The task is to find which of 9 crystals of space group Fm-3m that contain niobium has a density of states near the Fermi level of 1.394 states/eV per atom, within 0.030 states/eV per atom. The density of states near the Fermi level is calculated for one candidate at a time with r2SCAN in VASP. The table below collects the volume per atom of all candidates, as obtained in earlier calculations.

| candidate | volume per atom (Å³) |
|---|---|
| SrCaNb2O6 | 13.0 |
| HfNbPb2O6 | 13.7 |
| TaNb3 | 18.0 |
| BaSrNb2O6 | 13.5 |
| NbFe3 | 13.0 |
| ZrNbPb2O6 | 13.9 |
| HfNbIr6 | 15.1 |
| Nb3Mo | 17.3 |
| Ba2TiNbO6 | 13.5 |

The choice of candidate follows a trend from earlier results for crystals of space group Fm-3m that contain niobium: where the volume per atom is larger, the density of states near the Fermi level is mostly higher as well.

The first candidate is Ba2TiNbO6, with a density of states near the Fermi level of 0.227 states/eV per atom. Too low. The next candidate, TaNb3, has a larger volume per atom of 18.0 Å³ and gives 1.412 states/eV per atom. With this value inside the tolerance, the crystal is the one sought, and the workflow finishes after two runs.